Which of 9 films with (11-20) faces has a surface energy of 1.4 J/m², within 0.1 J/m²? We calculate the surface energy with MACE-MPA-0+D3(BJ) in MACE, one candidate at a time.

For each candidate, the mean nearest-neighbour distance is already known from earlier calculations. The values are collected in the following table.

```
candidate           crystal structure    film  mean nearest-neighbour distance (Å)
MgCdSeS(11-20)                   P3m1   4.2 Å                                2.439
MgZnTe2(11-20)                    R3m   4.4 Å                                2.633
CdSnO3(11-20)                     R-3  11.0 Å                                2.086
AlInP2(11-20)                     R3m   4.0 Å                                2.360
Zn3Cd2Se2S3(11-20)                R3m   6.0 Å                                2.367
Li2NbSbO6(11-20)                  R-3   7.7 Å                                1.922
Ti2Pt2SiGe(11-20)                 R3m   6.2 Å                                2.495
AlInAs2(11-20)                    R3m   4.2 Å                                2.478
K2BrCl(11-20)                    R-3m   9.0 Å                                3.121
```

Among films with (11-20) faces, a larger mean nearest-neighbour distance usually goes with a lower surface energy, according to earlier results. This helps us decide which candidate to try next. Our first calculation is for AlInAs2(11-20), with a result of 0.7 J/m². The value lies below the target, so we turn to CdSnO3(11-20), whose mean nearest-neighbour distance of 2.086 Å is smaller. It comes out at 1.4 J/m². This is the crystal we were looking for.